The target was a minimum direct gap of 1.05 eV, within 0.01 eV, for Ba2AgSbO6 (I4/m), to be reached by choosing the strain along [001] under uniaxial stress. The calculations were done with r2SCAN in the unnamed plane-wave code. Runs were possible only at -2.4, -1.2, 0, +1.2 and +2.4 %.

At 0 %, the first result was 1.10 eV. The value exceeded the target, and one run alone gave no direction. A run at -2.4 % followed and gave 0.99 eV. A linear estimate from the last two runs put the target at about -1.1 %, so the next run was at -1.2 %, the closest setting available. It gave 1.05 eV. This met the target within the tolerance. In all, three runs were made.